The question is which of 8 single layers has an energy above the bulk of 0.381 J/m², within 0.004 J/m². I calculated the energy above the bulk one candidate at a time with PBEsol+D3 in GPAW 26.7.0. For each candidate, the mean nearest-neighbour distance is known from earlier calculations and is shown below.

```
candidate,mean nearest-neighbour distance (Å)
BiSbTe2Se,2.949
GaTe,2.536
GaTlTeSe,2.631
SnSeS,2.619
Al2SeS,2.376
GaInS2,2.425
SnSe2,2.702
Ga2TeSe,2.491
```

In earlier results for single layers, the ones with a larger mean nearest-neighbour distance mostly had a higher energy above the bulk, which is what I used here.

I began with Al2SeS. Its energy above the bulk comes out at 0.285 J/m². To bring the value up, SnSeS is chosen for its larger mean nearest-neighbour distance (2.619 Å). Result: 0.355 J/m². Fitting a straight line to the last two results, the target should be at a mean nearest-neighbour distance of roughly 2.709 Å. The closest remaining candidate is SnSe2 (2.702 Å), which gives 0.381 J/m². This is the one, and the search ends here.